The elastic constant C33 is to be calculated, candidate by candidate, for 12 crystals that contain silicon until one matches 122.28 GPa within 10.00 GPa. All runs use LDA in SIESTA. Below, each candidate is given with its mean nearest-neighbour distance from prior calculations.

```
candidate	structure	mean nearest-neighbour distance (Å)
Si5Sn	P3m1	2.38
CdSiN2	R3m	1.82
SiSnC2	P-6m2	1.95
MgSiN2	P3m1	1.78
SiC	P6_3mc	1.88
ZrSiC2	P-6m2	2.01
SiSn	P6_3mc	2.58
SiSn	P3m1	2.55
Si7Ge	I-42m	2.35
SiGe	P-3m1	2.39
SiPbBiSb	R3m	2.72
SiSn	P-3m1	2.53
```

For crystals that contain silicon, a lower elastic constant C33 has mostly been found together with a larger mean nearest-neighbour distance, and the selection relies on this.

First, ZrSiC2 is calculated, yielding 216.48 GPa. The value is too high. Next comes Si7Ge, with a larger mean nearest-neighbour distance of 2.35 Å, giving 150.04 GPa. Linear estimation gives a mean nearest-neighbour distance of about 2.49 Å for the target. Among the candidates left, SiSn (P-3m1) lies nearest at 2.53 Å, and its result is 127.39 GPa. This crystal meets the target of 122.28 GPa within the tolerance, so the search stops here.